**Finding the thickness of a film with (11-20) faces that gives ZnO (wurtzite) the wanted minimum direct gap**

The question here is at which thickness of a film with (11-20) faces the minimum direct gap of ZnO (wurtzite) reaches 1.457 eV, within 0.020 eV. Calculations with PBE in GPAW 26.7.0 are used to answer it. Calculations can be run only at the following settings: 4.9, 6.6, 8.2 and 9.9 Å.

The search begins at 9.9 Å. The result is 1.251 eV. The starting setting sat at the edge of what is available, and the value it produced is too low. That leaves only settings on one side. Running 8.2 Å next gives 1.330 eV. The value approached the target without reaching it, so the next run moves on to 6.6 Å. It gives 1.461 eV. That result is close enough to 1.457 eV, and the search stops.